We want the biaxial strain in the (001) plane that brings the in-plane stress of TiTaAl6 (Cmmm) to -5.502 GPa, to within 1.000 GPa. Calculations with LDA in VASP are used to find it. The available settings are -3, -1.5, +1.5 and +3 %. Calculations at any other setting cannot be requested.

The first run, at +3 %, gives 8.776 GPa. So far the result is too high, and more stretching needs more tensile stress. The search therefore moves to +1.5 %, on the side that corrects this, and obtains 4.736 GPa. Fitting a straight line to the last two runs places the target at about -2.3 %. We take -3 %, the nearest available setting, which yields -11.754 GPa. A linear estimate based on the last two runs points to about -1.3 %. At -1.5 %, the closest setting available, we obtain -5.475 GPa. The result is within the tolerance, which ends the search.

The table below lists every run described above, in the order in which it was made.

```
strain (%)  in-plane stress (GPa)
3                           8.776
1.5                         4.736
-3                        -11.754
-1.5                       -5.475
```